Sc3BiO6 (R3): tuning the Debye temperature through the share of Sc replaced by Al

Calculations with MACE-MPA-0 in MACE are used to find a share of Sc replaced by Al for Sc3BiO6 (R3). At that setting, the Debye temperature should equal 503.2 K within 4.0 K. Only the settings 0, 33.3, 66.7 and 100 % can be computed. Values between them are not available.

The first setting is 100 %. It gives 559.5 K.

The value from the first run is too high. That run used the outermost setting, so nothing lies further in that direction. We therefore turn to 66.7 %, and obtain 557.1 K.

The last step went the right way, but not far enough. The next run is at 33.3 %, further on. It gives 502.0 K.

The target of 503.2 K is thus met. The search required three runs.